Finding the biaxial strain in its plane that gives Sb2Te3 (single layer) the wanted band gap

The task is to find the biaxial strain in its plane that brings the band gap of Sb2Te3 (single layer) to 0.546 eV, within 0.020 eV, using LDA in CP2K 2026.2. Our options for the calculation are -3, -1.5, 0, +1.5 and +3 %. Any answer has to be one of these.

Our first run is at +3 %, and it returns 0.413 eV.
Look at where we started: an end of the range, and the value was already too low. Only one direction is left, so we go to 0 %, which gives 0.699 eV.
A straight line through the last two runs hits the target at about +1.6 %. The nearest available setting is +1.5 %, and there we get 0.546 eV.
So we are within the tolerance of the target and can stop here.